**Screening crystals that contain silver for a wanted bulk modulus**

This search goes through 11 crystals that contain silver to find one with a bulk modulus of 85.3 GPa, within 8.0 GPa. The bulk modulus is calculated for one candidate at a time, using PBEsol in the unnamed plane-wave code. We start from the formation energy of the candidates, which earlier calculations have already provided.

| candidate | formation energy (eV/atom) |
|---|---|
| AgAuSn (R3m) | 0.01 |
| ZrInAgTe3 (P2_1/m) | -0.51 |
| Mg2GaAgSe4 (I-42m) | -0.81 |
| AgPtW3Mo3 (Pmmm) | 0.19 |
| CuAgPt (half-Heusler) | 0.30 |
| Cu2AgRh (P3m1) | 0.14 |
| CuAgI2 (P3m1) | -0.30 |
| Nb2Ag2N3F3 (C2) | -1.22 |
| In2NiAg (Heusler) | 0.01 |
| Ag5BrCl4 (I4/mmm) | -0.41 |
| AgPtMo2 (Pmm2) | 0.08 |

Earlier results for crystals that contain silver show that those with a higher formation energy mostly have a higher bulk modulus. We use that to pick the next candidate. We start with Ag5BrCl4, which gives 55.2 GPa. To bring the value up, we choose a crystal with a higher formation energy, namely AgAuSn (0.01 eV/atom). The result is 89.4 GPa. The result falls inside the tolerance, so this crystal is the one we were after.